The aim is to find the pressure at which the lattice parameter a of InBi3S6 (R3m) equals 3.9755 Å to within 0.0020 Å. I use rev-vdW-DF2 calculations carried out with Quantum ESPRESSO. Only the settings 0, 0.5, 1 and 1.5 GPa could be computed, so the answer has to be chosen from among them.

At 0 GPa, the first calculation yields 3.9885 Å. At this point my result was too high. It is known that pressure usually shortens the lattice parameters, so the next setting I chose was 0.5 GPa, and it yielded 3.9795 Å. Moving on in the same direction to 1 GPa, since the last step fell short, I find 3.9710 Å. I end this search without a suitable setting. The target of 3.9755 Å falls between the results of the neighbouring settings 0.5 GPa and 1 GPa, and both lie outside the tolerance. The better of them is 0.5 GPa, giving 3.9795 Å. A straight-line estimate between them puts the target near 0.74 GPa.